Which of the crystals of space group R-3 has the wanted transverse speed of sound

Which of 12 crystals of space group R-3 has a transverse speed of sound of 3.440 km/s, within 0.040 km/s? The transverse speed of sound is calculated for one candidate at a time, with MACE-MPA-0 in MACE 0.3.16.

For each candidate, the known mean atomic mass is shown in the table.

| candidate | mean atomic mass (u) |
|---|---|
| Ca2LaIrO6 | 50.73 |
| ScIn3O6 | 48.54 |
| La4Al3GaO12 | 44.91 |
| Y6MoO12 | 43.23 |
| Ba2SrRuO6 | 55.93 |
| CaLu2CrO6 | 53.80 |
| La4ZrSi2O12 | 47.11 |
| Sr2LaRuO6 | 51.12 |
| CaLa2SiO6 | 44.20 |
| W6Mo | 171.28 |
| ScGaBi2O6 | 62.86 |
| Li2PtOsO6 | 49.52 |

Among crystals of space group R-3, a higher mean atomic mass mostly goes with a lower transverse speed of sound. This follows from earlier results and guides the search.

The first candidate is Ca2LaIrO6. Its transverse speed of sound comes out at 2.815 km/s.

Too low. A crystal with a lower mean atomic mass is next. Y6MoO12 has 43.23 u and gives 3.426 km/s.

This crystal meets the target. The search took two runs.